Sought: the biaxial strain in the (100) plane that brings the maximum zone-centre phonon frequency without LO shift of SiO2 (Imma) to 1227.70 cm⁻¹, within 2.00 cm⁻¹. Each run uses Tersoff in LAMMPS. The available settings are -0.8, 0, +0.8 and +1.6 %. No other setting can be run.

The first run, at 0 %, gives 1239.94 cm⁻¹. The value is too high. One run gives no direction, so the next run is at +1.6 %, giving 1220.33 cm⁻¹.

A linear estimate puts the target at roughly +1.00 %, so the next run is at +0.8 %, the closest setting. It gives 1228.25 cm⁻¹. That result is within the tolerance, and the search stops after three runs.